### Selecting one of the crystals of space group P-6m2 by effective hole mass

Among 16 crystals of space group P-6m2, I searched for one with an effective hole mass within 0.04 mₑ of 0.48 mₑ, calculating the candidates one at a time with r2SCAN in the unnamed plane-wave code.

The table below lists the band gap of each candidate, taken from earlier calculations.

| candidate | band gap (eV) |
|---|---|
| KCaLuH6 | 2.33 |
| LaScIn2O6 | 1.68 |
| YAlN2 | 0.84 |
| La2HSe2F | 2.23 |
| LuSc2AlO6 | 4.01 |
| LaScO3 | 1.96 |
| RbSr2AsBr2 | 0.86 |
| Lu2GaInO6 | 2.56 |
| Al2GaInN4 | 1.83 |
| La2BeAs2Te | 1.56 |
| ScAlN2 | 2.23 |
| ScAlGa2O6 | 3.30 |
| Pb6SeS5 | 1.60 |
| Sc3InN4 | 1.71 |
| K2ZnCdP2 | 0.58 |
| Ca3SiTe | 0.37 |

Among crystals of space group P-6m2, earlier results show that those with a larger band gap mostly have a larger effective hole mass. I used this to guide the choice. A first run for KCaLuH6 gives 0.81 mₑ. The result lies above the target, so the next candidate was La2BeAs2Te, with a smaller band gap of 1.56 eV. Its result is 0.50 mₑ. This crystal is the one I was looking for.